Using GPAW 26.7.0 with r2SCAN+D3(BJ), we calculate the band gap of 8 crystals of space group P4/mmm that contain hydrogen one at a time until one comes within 0.1 eV of 2.4 eV. The candidates and their known mean atomic mass are as follows.

```
candidate,mean atomic mass (u)
K2CdH2Br2,50.3
Rb2CaH2Cl2,40.6
K2SrH2Br2,46.8
CaAg2H2Cl2,47.0
Na2HF,16.5
K2CaH2Br2,40.0
CsRbH2,55.1
KNaH2,16.0
```

Earlier work on crystals of space group P4/mmm that contain hydrogen suggests a helpful rule for them: where the mean atomic mass is higher, the band gap is mostly smaller. This guides the choice.

The first candidate is Na2HF, with a band gap of 4.3 eV. The last result is too high, which points to a crystal with a higher mean atomic mass. For K2CaH2Br2, with 40.0 u, we get 4.0 eV. That is too high, so we turn to a crystal with a higher mean atomic mass: CsRbH2, whose mean atomic mass is 55.1 u. It gives 2.4 eV. It therefore matches the target of 2.4 eV, and the search is complete.